## Target volume per atom for CoGe (P2_13): search over biaxial strain in the (111) plane

At which biaxial strain in the (111) plane does the volume per atom of CoGe (P2_13) reach 11.87 Å³, within 0.02 Å³? We answer this with PBEsol calculations in GPAW. Calculations can be done at -0.75, 0, +0.75 and +1.5 % only, which sets the resolution of the answer.

The first run, at +1.5 %, gives 12.20 Å³. The current result is too high, and stretching a crystal usually gives it more volume. The search accordingly continues with 0 % and obtains 11.97 Å³. From the last two runs, a linear estimate gives -0.65 %. At -0.75 %, the closest available setting, the result is 11.87 Å³. This is within the tolerance, so the search stops here.